**Adjustment of biaxial strain in the (0001) plane to reach a prescribed volume per atom for Ge5Sn3 (P3m1)**

For Ge5Sn3 (P3m1), the biaxial strain in the (0001) plane giving a volume per atom of 28.27 Å³ within 0.05 Å³ is located with PET-OMat-S calculations in UPET 0.3.1. The settings available for runs are limited to -1, -0.5, 0, +0.5 and +1 %.

A first run is made at +0.5 %, giving 28.75 Å³. It is known that stretching a crystal usually gives it more volume. With the current value too high, 0 % was therefore chosen next, and 28.53 Å³ was obtained. From a straight line through the last two results, the target is expected at about -0.59 %. The run at -0.5 %, the nearest possible, gives 28.29 Å³. This is within the tolerance, and the search ends.